# Finding the share of Pb replaced by Cd that gives CsPbF3 (cubic perovskite) the lattice parameter a I want

Which share of Pb replaced by Cd brings the lattice parameter a of CsPbF3 (cubic perovskite) to 4.819 Å, within 0.020 Å, can be answered with PET-MAD-S 1.6+D3(BJ) calculations in UPET 0.3.1, and that is what was done here. Runs are only possible at 0, 33.3, 66.7 and 100 %, so the answer has to come from one of those settings.

The first run, at 66.7 %, gives 4.566 Å. This falls short of the target, but one point alone does not tell the direction, so the next run is at 0 %. It gives 4.813 Å. The result is within the tolerance, which ends the search after two runs.